## Matching a chosen Drude plasma energy within a set of crystals of space group P4mm

We calculate the Drude plasma energy of 9 crystals of space group P4mm with PBEsol in VASP 6.6.1, one candidate at a time, until one comes within 0.1 eV of 5.9 eV. From earlier calculations, the Fermi velocity of every candidate is already known:

| candidate | mean Fermi velocity (×10⁵ m/s) |
|---|---|
| TiCoIr2 | 2.3 |
| TiAlNiRh | 3.0 |
| TiTaW2 | 4.4 |
| NbAlCoCu | 3.6 |
| TiTaRe2 | 5.5 |
| TaAlCoPt | 3.5 |
| IrRuGePb | 4.0 |
| NbW2Mo | 7.6 |
| NiRuSi2 | 2.6 |

Among crystals of space group P4mm, a higher Fermi velocity has mostly gone with a higher Drude plasma energy in earlier results, and the search uses this to choose candidates.

1. For TiAlNiRh, the first candidate, we get 4.3 eV.
2. We need to go up, so we try TiTaRe2, whose Fermi velocity of 5.5 ×10⁵ m/s is higher. The calculation gives 5.9 eV.

This crystal meets the target within the tolerance. The search took two runs in total.